## A crystal with a set bulk modulus, sought among crystals of space group P-6 that contain phosphorus

Using PET-OMat-S in UPET, we calculate the bulk modulus of one candidate after another from 14 crystals of space group P-6 that contain phosphorus until one comes within 5.00 GPa of 194.02 GPa. The following table shows the mean nearest-neighbour distance of the candidates, as found in earlier calculations.

```
candidate    mean nearest-neighbour distance (Å)
GaNi6SnP                                    2.33
Hf3Ru3BiAsP                                 2.57
Mg3Hg3As2P                                  2.80
Fe6AsP2                                     2.27
TaNbP2                                      2.45
Ca3Ag3BiP2                                  2.85
Mn3Co3AsP2                                  2.30
Ca3Ag3Sb2P                                  2.87
Si3Sn3P8                                    2.35
Mn3Pd3AsP2                                  2.44
Si3Ge3P8                                    2.29
Ca6Ag6As5P                                  2.83
Fe6As2P                                     2.30
Mn3Ru3AsP2                                  2.43
```

The choice is guided by earlier results for crystals of space group P-6 that contain phosphorus, in which those with a larger mean nearest-neighbour distance mostly have a lower bulk modulus.

The first candidate is Si3Sn3P8, whose bulk modulus comes out as 49.36 GPa. Since the value falls short of the target, the next candidate should have a smaller mean nearest-neighbour distance. This is Fe6AsP2, at 2.27 Å, which yields 195.50 GPa. This crystal is therefore the one we were looking for, and no further candidates need checking.